# Searching crystals that contain antimony for a target minimum direct gap

The aim is to identify one of 8 crystals that contain antimony with a minimum direct gap of 0.24 eV, accurate to 0.02 eV, and rVV10 calculations in VASP are carried out candidate by candidate.

As a starting point, the formation energy of every candidate is available from earlier calculations, and these values are given in the following table.

\begin{tabular}{lr}
\hline
candidate & formation energy (eV/atom) \\
\hline
GeBiSbS4 (R3m) & -0.382 \\
GeSb2S4 (R3m) & -0.344 \\
ScGeSbTe4 (R3m) & -0.279 \\
In3GeSbS7 (P3m1) & -0.535 \\
GeSb2Te4 (R-3m) & -0.118 \\
BiSbAs2O8 (Pm) & -1.386 \\
GeBi3SbSe7 (P3m1) & -0.335 \\
InSbSe3 (R3m) & -0.366 \\
\hline
\end{tabular}

For crystals that contain antimony, earlier results show that the formation energy and the minimum direct gap mostly move in opposite directions, with a higher formation energy usually coinciding with a smaller minimum direct gap, and the search made use of this.

The search starts with ScGeSbTe4, for which the calculation gives 0.19 eV. Too low a result leads next to GeBi3SbSe7, whose formation energy of -0.335 eV/atom is lower, and the calculation gives 0.16 eV. That GeBi3SbSe7 moves the result away from the target shows the limits of the rule of thumb, since the formation energy is not all that counts. Since the target is undershot, the next candidate is InSbSe3, whose formation energy is lower at -0.366 eV/atom, and it returns 0.57 eV. As the result exceeds the target, the search turns to a crystal with a higher formation energy, namely GeSb2S4 (-0.344 eV/atom), and obtains 0.23 eV. This crystal is therefore the one that was sought, and the search ended there.